# Searching crystals of space group Pmmm for a wanted density of states near the Fermi level

The task is to find, among 8 crystals of space group Pmmm, a crystal with a density of states near the Fermi level of 0.543 states/eV per atom within 0.010 states/eV per atom. We calculate one candidate after another with r2SCAN, using VASP. The crystal structures come from an earlier relaxation with PBE. Before the search, we collect the known mean atomic mass of every candidate in a table.

| candidate | mean atomic mass (u) |
|---|---|
| CoNiRu2 | 79.9 |
| ZnCuSO | 44.2 |
| Ta3Al5 | 84.7 |
| Ti2TaVSi4 | 55.0 |
| MoSnO4F2 | 39.6 |
| FeCoNiPt | 92.1 |
| TiAlCoPt | 82.2 |
| ZrAlB4 | 26.9 |

Earlier results show a trend for crystals of space group Pmmm. When their mean atomic mass is higher, their density of states near the Fermi level is mostly higher as well, so I let this guide the choice. For the first candidate, CoNiRu2, we obtain 1.128 states/eV per atom. To bring the result down, we look for a crystal with a lower mean atomic mass. ZrAlB4, at 26.9 u, gives 0.146 states/eV per atom. We fit a straight line to the last two results and obtain a mean atomic mass of about 48.3 u for the target. The closest remaining candidate, ZnCuSO with 44.2 u, gives 0.416 states/eV per atom. The last two results suggest, by a straight line, a mean atomic mass of about 52.3 u for the target. Among the candidates left, Ti2TaVSi4 (55.0 u) is nearest, and its result is 0.489 states/eV per atom. The search toward the target of 0.543 states/eV per atom ends without a match. Based on the results and the rule I follow, the mean atomic mass should lie between 55.0 u and 79.9 u, but none of the candidates I have not yet tried falls there. The closest value belongs to Ti2TaVSi4: 0.489 states/eV per atom.